### Searching films that contain cobalt for a crystal with the net spin moment per atom I need

The aim is to find, among 12 films that contain cobalt, a crystal whose net spin moment per atom is 0.433 μB to within 0.070 μB. Each candidate is calculated in turn with PBEsol using VASP. Here are the values of density of states near the Fermi level for the candidates, all from earlier calculations:

| candidate | crystal structure | film | DOS within 0.2 eV of the Fermi level (states/eV per atom) |
|---|---|---|---|
| Fe2Co2NiPt(010) | Amm2 | 7.3 Å | 1.06 |
| CoCu3Ag(010) | Imm2 | 7.2 Å | 0.91 |
| CoCu3(11-20) | R-3m | 5.0 Å | 0.73 |
| FeCo4(100) | C2/m | 10.7 Å | 1.01 |
| MnCo2Ge(110) | Heusler | 4.0 Å | 1.07 |
| Fe2Co3Ni(110) | Pmm2 | 6.0 Å | 1.13 |
| CoPd(10-10) | R-3m | 4.6 Å | 1.28 |
| Co3W2Si4(111) | – | 9 Å, W at the surface | 0.46 |
| CoCuAg2(100) | Ama2 | 4.3 Å | 1.00 |
| CoNiCu2(100) | I-4m2 | 3.5 Å | 1.09 |
| CoSi(110) | CsCl type | 5.8 Å | 0.63 |
| CoNiPt(0001) | – | 12 Å, Pt at the surface | 1.15 |

For films that contain cobalt, earlier results show that the net spin moment per atom is mostly larger where the density of states near the Fermi level is higher, so the search follows that trend.

The first candidate is CoNiCu2(100), and its net spin moment per atom comes out at 0.546 μB.

That is too high, so the next candidate should have a density of states near the Fermi level that is lower: Fe2Co2NiPt(010), with 1.06 states/eV per atom. It gives 1.669 μB.

For Fe2Co2NiPt(010) the value went the wrong way despite the rule of thumb, which shows that the density of states near the Fermi level alone does not decide the outcome. Even so, the search goes on. As the result lies above the target, the search continues with CoSi(110), where the density of states near the Fermi level is lower at 0.63 states/eV per atom, and obtains 0.020 μB.

A linear estimate from the last two results points to a density of states near the Fermi level of roughly 0.74 states/eV per atom. The nearest remaining crystal is CoCu3(11-20) (0.73 states/eV per atom), and its result is 0.413 μB.

That matches the target of 0.433 μB, and the search ends after four runs.